Target: an ionisation energy of 8.6 eV, with a tolerance of 0.1 eV, from a pool of 14 films that contain beryllium. We calculate candidates one by one with HSE06@PBE in GPAW 26.7.0. The atoms sit where a prior PBEsol relaxation put them. We already have the band gap for all candidates from earlier calculations. Here they are.

```
candidate          crystal structure                     film  band gap (eV)
LiBeBO3(010)                     P-1                    7.9 Å          6.239
BeO(11-20)                  wurtzite                    6.7 Å          7.467
ZnBeTeS(010)                      Cm                    5.8 Å          2.460
Mg2BeSi3N6(110)                    –  10 Å, Be at the surface          4.194
Mg2Be4P3N(010)                    Cm                    7.0 Å          2.124
BeSnP2(110)                        –   10 Å, P at the surface          1.051
K2Be2AsP(11-20)                P-6m2                    7.6 Å          2.308
Be3Te2Se(110)                      –  12 Å, Se at the surface          2.358
ZnBe2CdTe3Se(010)                 Cm                    4.1 Å          3.448
Be2CdHgS4(11-20)                P3m1                    9.3 Å          2.558
MgBeO2(11-20)                   P3m1                    7.5 Å          5.021
Be5Sn5Sb4P6(110)                   –  10 Å, Sb at the surface          0.857
Be3Te2O(110)                       –   12 Å, O at the surface          1.370
BeSiP2(11-20)                    R3m                   10.8 Å          0.831
```

The choice follows a trend seen for films that contain beryllium. Earlier results show that a larger band gap mostly comes with a higher ionisation energy. For LiBeBO3(010), the first candidate, the ionisation energy is 7.5 eV. Too low, which points to a larger band gap. BeO(11-20), at 7.467 eV, gives 8.6 eV. That is close enough to 8.6 eV. This crystal is the answer, and the search took two runs.